### Finding the pressure that gives Cd5Te3Se2 (I-4m2) its wanted band gap

At which pressure does the band gap of Cd5Te3Se2 (I-4m2) reach 1.490 eV, within 0.010 eV? Calculations with HSE06 in VASP 6.6.1 answer this. The crystal structures come from an earlier relaxation with PBE. Only the settings 0, 1, 2, 3 and 4 GPa are available for a run, and the search stays within them.

We start at 0 GPa and obtain 1.254 eV. The search starts at the end of the available range, but the value there is too low. As a result, every remaining candidate lies on one side, and 1 GPa comes next. It yields 1.323 eV. The last two runs, joined by a straight line, point to about 3.4 GPa. At 3 GPa, the nearest available setting, we find 1.443 eV. From a straight line through the last two points, the target lies at about 3.8 GPa. The nearest setting, 4 GPa, gives 1.496 eV. The search ends here, since the result matches 1.490 eV within the tolerance.